### Screening crystals that contain germanium by longitudinal speed of sound

Which of 11 crystals that contain germanium has a longitudinal speed of sound of 7.90 km/s, within 0.20 km/s? We calculate the longitudinal speed of sound for one candidate at a time with SevenNet-0 in SevenNet 0.13.0. Previous calculations provide the volume per atom of each candidate. The table lists them.

```
candidate            volume per atom (Å³)
ZrGe (rock salt)                     20.9
SiGe2SnO8 (P-1)                      10.0
Cd2GeSnO6 (R3)                       12.7
SiGeSn2N4 (Pma2)                     13.8
Si4Ge5Sn (Cm)                        23.1
SiGe6Pb (Amm2)                       25.8
Mg3In2GeO8 (Cm)                      12.1
Ga2SiGeO7 (Cm)                       11.5
Mg2SiGeN4 (P2_1)                     11.4
Co4NiGe (P-6m2)                      11.3
ZnAg2GeSe2S2 (Fmm2)                  23.9
```

The search is guided by earlier results for crystals that contain germanium: where the volume per atom is larger, the longitudinal speed of sound is mostly lower. First we calculate SiGe6Pb: the longitudinal speed of sound is 3.38 km/s. Since the value is below the target, the next choice is SiGe2SnO8, whose volume per atom is smaller at 10.0 Å³. The result is 7.97 km/s. The search ends with this crystal, which meets the target after two runs.